### Selecting from crystals that contain cadmium by band gap

Among 10 crystals that contain cadmium, which has a band gap of 1.935 eV, within 0.100 eV? We calculate the band gap for one candidate after another with LDA in GPAW 26.7.0. All structures had been relaxed with PBEsol before these calculations were made. Each candidate's mean atomic mass, known in advance, is given below.

| candidate | structure | mean atomic mass (u) |
|---|---|---|
| Mg2ZnCdO4 | Cm | 36.3 |
| ZnCdSiTe4 | Aem2 | 102.3 |
| CdSO4 | Pmn2_1 | 34.7 |
| CsCdP3O6 | R3 | 39.5 |
| Zn2CdHgTe4 | P-42m | 119.3 |
| Na2CdSnSe3S | Cm | 68.3 |
| CdSn2Pb3Te3Se3 | Amm2 | 132.6 |
| Mg6Zn4CdHgO12 | P1 | 38.0 |
| ZnCdSiTe4 | I-4 | 102.3 |
| InCd2SbO2 | I4/mmm | 82.2 |

In earlier results for crystals that contain cadmium, crystals with a higher mean atomic mass mostly have a smaller band gap. This rule, which applies to crystals that contain cadmium, directs the search. For Na2CdSnSe3S, the first candidate, the calculation gives 0.672 eV. This is too low, so a crystal with a lower mean atomic mass is tried next: CdSO4, whose mean atomic mass is 34.7 u. It gives 3.149 eV. A straight line through the last two results puts the target at a mean atomic mass of about 51.2 u. Of the remaining candidates, CsCdP3O6 comes nearest (39.5 u). It gives 3.073 eV. The search for a crystal with 1.935 eV ends without a match. The rule and the results so far place the required mean atomic mass between 39.5 u and 68.3 u. No untried candidate has mean atomic mass in this range. The closest of the computed values was that of CsCdP3O6, namely 3.073 eV.